The task is to find, among 12 crystals of four elements, a crystal with a shear modulus of 64 GPa to within 4 GPa. Each candidate is calculated in turn with PET-OMAD-S in UPET. The candidates and their mean nearest-neighbour distances, known from earlier calculations, are listed below.

<table>
<tr><th>candidate</th><th>structure</th><th>mean nearest-neighbour distance (Å)</th></tr>
<tr><td>Cs2InAgBr6</td><td>Fm-3m</td><td>2.9347</td></tr>
<tr><td>Sn4TeSeS6</td><td>R3m</td><td>2.6182</td></tr>
<tr><td>AlGa2InAs4</td><td>P-42m</td><td>2.4864</td></tr>
<tr><td>YScSi2O7</td><td>C2</td><td>1.7304</td></tr>
<tr><td>ZrHfTi2N2</td><td>Amm2</td><td>2.1272</td></tr>
<tr><td>Si5Ge4SnC2</td><td>Pm</td><td>2.1585</td></tr>
<tr><td>Hg6TeSe2S3</td><td>Cm</td><td>2.5851</td></tr>
<tr><td>K3NaAg8S6</td><td>Cm</td><td>2.6237</td></tr>
<tr><td>SrMg2InGe</td><td>I4mm</td><td>2.8680</td></tr>
<tr><td>ZrTiTaSi6</td><td>P2</td><td>2.5695</td></tr>
<tr><td>Ti2TaNbAl4</td><td>I4/mmm</td><td>2.8029</td></tr>
<tr><td>LuScBiSb</td><td>R3m</td><td>2.9521</td></tr>
</table>

Among crystals of four elements, a larger mean nearest-neighbour distance has mostly gone with a lower shear modulus in earlier results, which helped direct the search.

We begin with Si5Ge4SnC2, which gives 36 GPa. To raise the result, we choose a crystal with a smaller mean nearest-neighbour distance, YScSi2O7 at 1.7304 Å, which gives 61 GPa. The search thus ends with this crystal as the one that was sought.